### Which of the crystals that contain indium has the desired isotopically pure lattice thermal conductivity at 300 K

The aim of this search is to find which of 12 crystals that contain indium has an isotopically pure lattice thermal conductivity at 300 K of 28 W/(m K), within 1 W/(m K). The isotopically pure lattice thermal conductivity at 300 K is calculated with PBEsol in the unnamed plane-wave code for one candidate at a time. The Debye temperature of each candidate, known from earlier calculations, is listed in the table below.

| candidate | elastic Debye temperature (K) |
|---|---|
| In4SbAs2P (R3m) | 229.35 |
| GaIn2Bi3 (I-4m2) | 146.58 |
| Ga2In5As7 (R3m) | 253.71 |
| Ga5In3Sb8 (I-4m2) | 219.17 |
| AlGa2In2As5 (R3m) | 288.95 |
| Ga2In3As5 (Imm2) | 268.42 |
| Ga3In2P5 (R3m) | 360.89 |
| AlIn5As2P4 (P3m1) | 280.78 |
| Ga3In2Sb5 (R3m) | 221.62 |
| In5AsP4 (Imm2) | 281.30 |
| In3AsP2 (P-4m2) | 273.07 |
| Al5InP6 (C222) | 465.88 |

Earlier results for crystals that contain indium indicate that a higher Debye temperature mostly goes together with a higher isotopically pure lattice thermal conductivity at 300 K. The choice of candidates was based on this.

Starting with Ga2In3As5, the calculated isotopically pure lattice thermal conductivity at 300 K is 13 W/(m K). As this is below the target, the next candidate is Ga3In2P5, whose Debye temperature of 360.89 K is higher. Its calculation yields 29 W/(m K). At 29 W/(m K), Ga3In2P5 falls within the tolerance, and it is taken as the answer. In all, two runs were needed.